Matching a wanted density within crystals of space group P4mm that contain oxygen

The density should be 4.102 g/cm³, within 0.200 g/cm³. Candidates: 16 crystals of space group P4mm that contain oxygen, calculated in turn with PBE in the unnamed code.

The mean atomic mass is already known for every candidate:

<table>
<tr><th>candidate</th><th>mean atomic mass (u)</th></tr>
<tr><td>BiTe3O</td><td>121.6</td></tr>
<tr><td>GeSn2O3</td><td>59.7</td></tr>
<tr><td>Ca2Ta3O</td><td>106.5</td></tr>
<tr><td>Cd2BiO2</td><td>93.2</td></tr>
<tr><td>SnPbO2</td><td>89.5</td></tr>
<tr><td>Mg3Te2O</td><td>57.4</td></tr>
<tr><td>Sr4Ta2O</td><td>104.1</td></tr>
<tr><td>Ga2Sn2O3</td><td>60.7</td></tr>
<tr><td>Ta2Si2O</td><td>86.8</td></tr>
<tr><td>K3TaO3</td><td>49.5</td></tr>
<tr><td>Be3Te2O</td><td>49.7</td></tr>
<tr><td>Ga2GeO2</td><td>48.8</td></tr>
<tr><td>InCd3O</td><td>93.6</td></tr>
<tr><td>Cd3SnO</td><td>94.4</td></tr>
<tr><td>Cd3CuO</td><td>83.4</td></tr>
<tr><td>GeSn3O4</td><td>61.6</td></tr>
</table>

The choice of candidates follows a trend seen earlier for crystals of space group P4mm that contain oxygen. Those with a higher mean atomic mass mostly have a higher density. First candidate: Cd3SnO, density 7.499 g/cm³. To bring the value down, Be3Te2O is chosen for its lower mean atomic mass (49.7 u). Result: 4.026 g/cm³. That is within the tolerance around the target of 4.102 g/cm³, so this crystal is the answer. The search took two runs.